# Search over pressure for a target lattice parameter c of Sc4AlN5 (I4/mmm)

The pressure is sought at which the lattice parameter c of Sc4AlN5 (I4/mmm) comes to 22.0065 Å, to within 0.0200 Å. Runs use PBE with the unnamed code. The answer is limited to the computed settings, which are 0, 2.5, 5, 7.5 and 10 GPa.

Starting at 5 GPa, the run gives 21.9159 Å.

So far the value is too low. It is known that pressure usually shortens the lattice parameters. Accordingly 2.5 GPa is tried next and yields 21.9969 Å. The result meets the target of 22.0065 Å within the tolerance. The search is complete.